We're searching for the biaxial strain in the (100) plane that gives Al3Ga3In2N8 (Pm) a strain normal to the plane of -0.83 %, plus or minus 0.09 %, by running PET-OMAD-S in UPET at several settings. We can only run the calculation at a fixed set of settings, namely -1, -0.5, +0.5 and +1 %.

So first we try +0.5 %. That gives -0.42 %.

The value so far is too high. We know that a crystal that is stretched in a plane usually gets thinner across it, so the next setting should lie on the side that corrects this. That points to +1 %, which gives -0.84 %.

This is close enough to the target of -0.83 %, and we can stop.